## Pressure needed to reach a target mean nearest-neighbour distance in GeSb2Te2Se2 (I-4m2)

Using LDA in SIESTA 5.4.2, we determine at which pressure the mean nearest-neighbour distance of GeSb2Te2Se2 (I-4m2) comes to 2.834 Å, within 0.003 Å. The data set covers the settings 0, 1, 2 and 4 GPa and no others.

We begin at 2 GPa, where the calculation gives 2.801 Å. Because pressure usually brings the atoms closer together, a result that is too low tells us which side to search on. The next run uses 0 GPa and gives 2.833 Å. The value is within the tolerance, which completes the search after two runs.